### Finding the share of In replaced by Al at which InN (wurtzite) reaches a target lattice parameter b

For InN (wurtzite), we look for the share of In replaced by Al that gives a lattice parameter b of 5.9386 Å within 0.0400 Å. Each run is a calculation with PBEsol in GPAW. Each run must use one of the following settings: 0, 25, 50, 75 and 100 %.

At 75 %, the calculation yields 5.5794 Å. Too low so far. To find out which way the value moves, we try 50 % and obtain 5.7688 Å. A linear estimate from the last two runs places the target near 28 %. We therefore run at 25 %, the closest setting available, and obtain 5.9329 Å. This result lies within the tolerance of the target, and the search ends here.

The runs described in this section are listed below in chronological order.

| share replaced (%) | b (Å) |
|---|---|
| 75 | 5.5794 |
| 50 | 5.7688 |
| 25 | 5.9329 |